# The biaxial strain in the (001) plane needed for a given volume per atom of BaYSe2F (P4/mmm)

For BaYSe2F (P4/mmm), the task is to find the biaxial strain in the (001) plane at which the volume per atom comes to 25.975 Å³, give or take 0.070 Å³. The runs were done with rev-vdW-DF2 in CP2K. Keep in mind that we can only run the calculations at -3, -2, -1 and 0 %, so the answer has to be one of those settings.

Starting at -2 %, the value is 26.401 Å³. The current result is too high, and stretching a crystal usually gives it more volume. Putting those two together, the next setting to try was -3 %. It gave 25.939 Å³. This result is within the tolerance, which ends the search.